The question addressed here is at which strain along [100] under uniaxial stress the volume per atom of RbLiF2 (C2/c) reaches 15.471 Å³, within 0.010 Å³, and it is answered by PBEsol calculations in Quantum ESPRESSO 7.5. Calculations are available only at -1, 0, +1 and +2 %, so the answer can be given only in terms of these settings.

At +2 %, the initial run produces 15.688 Å³. It is established that stretching a crystal usually gives it more volume. As the value found up to this point is too high, the search continued at +1 %, where the calculation gave 15.612 Å³. Drawing a straight line through the two most recent runs places the target at roughly −0.9 %, so the next run is made at the nearest available setting, −1 %, and gives 15.470 Å³. Since this agrees with the target of 15.471 Å³ within the tolerance, no further runs are needed.